Which of 11 crystals that contain germanium has a volume per atom of 32.2 Å³, within 0.5 Å³? Candidates are run in turn with PET-OMat-S+D3(BJ) in UPET.

The known mean atomic mass of each candidate is listed below.

```
candidate         mean atomic mass (u)
Ge2CO6 (C222)                    28.14
SiGeSn2C2N8 (Pm)                 33.87
Ge3SeS5 (P3m1)                   50.80
Ge3SnO8 (C2/m)                   38.72
GeSn2N4 (P2_1/m)                 52.30
MgGeAs2 (Pna2_1)                 61.69
Si5GeC4 (I-4)                    26.11
Hf4GeSnN8 (Pm)                   72.67
Si3Ge2SnN8 (Pm)                  32.88
Rb3AuGe4 (Pmmn)                  92.99
Hf3Ge3N8 (Imm2)                  61.82
```

Guiding rule, from earlier results for crystals that contain germanium: the mean atomic mass and the volume per atom mostly rise together, so a higher mean atomic mass points to a larger volume per atom.

SiGeSn2C2N8 is calculated first and gives 11.2 Å³.

Too low. Moving to a higher mean atomic mass, Rb3AuGe4 (92.99 u) is calculated and yields 32.0 Å³.

The search ends with Rb3AuGe4, which gives 32.0 Å³. Two runs were needed.